The question here is which of 9 crystals of three elements has a net spin moment per atom of 1.383 μB, within 0.050 μB. I calculated the net spin moment per atom for one candidate at a time with HSEsol in the unnamed code.

The table below lists the volume per atom of each candidate, taken from earlier calculations.

| candidate | volume per atom (Å³) |
|---|---|
| Cr2AlN (P6_3/mmc) | 11.504 |
| Fe2CoSn (F-43m) | 13.379 |
| TiVO4 (P2_12_12_1) | 10.154 |
| MnFe2Pt5 (I4/mmm) | 14.440 |
| Fe2PtSn (F-43m) | 14.762 |
| Fe2PdPt5 (I4/mmm) | 14.314 |
| Fe2NiPt5 (I4/mmm) | 13.944 |
| Fe2CoPt5 (I4/mmm) | 14.034 |
| Zn2Ni5Cu (I4/mmm) | 11.024 |

For crystals of three elements, earlier results indicate that the net spin moment per atom is mostly larger where the volume per atom is larger. I chose the candidates accordingly. I began with Fe2CoPt5, which gave 1.460 μB. With the result too high, a smaller volume per atom was called for, and Fe2NiPt5 (13.944 Å³) came next, giving 1.360 μB. That places the crystal within the tolerance, and the search among the candidates ended there.